Search for the biaxial strain in the (100) plane at which Ga2AsP (P-4m2) reaches a set volume per atom

Aim: the biaxial strain in the (100) plane that brings the volume per atom of Ga2AsP (P-4m2) to 21.015 Å³, within 0.050 Å³. Method: PBEsol in Quantum ESPRESSO 7.5. The set of settings I can compute is fixed to -1, 0, +1 and +2 %, and no other setting can be checked.

My first calculation is at +1 %, with a result of 21.643 Å³.

The result so far is too high. Since stretching a crystal usually gives it more volume, I move to 0 %, which gives 21.333 Å³.

I estimate the target at about -1.0 % with a straight line through the previous two runs. Running at -1 %, the nearest setting, I obtain 21.023 Å³.

This is within the tolerance, so I stop here.

All runs described so far are summarized below in the order in which I carried them out.

| strain (%) | volume per atom (Å³) |
|---|---|
| 1 | 21.643 |
| 0 | 21.333 |
| -1 | 21.023 |